Using PBEsol in VASP 6.6.1, runs at several settings of the biaxial strain in the (0001) plane are made until the minimum direct gap of GaAs (wurtzite) lies within 0.01 eV of 0.51 eV. The available settings are limited to -1.5, -0.75, 0, +0.75 and +1.5 %.

We start at 0 %, which gives 0.44 eV. This lies below the target, and the direction is not yet known. The second run, at −1.5 %, gives 0.51 eV. This meets the target of 0.51 eV within the tolerance, and no further runs are needed.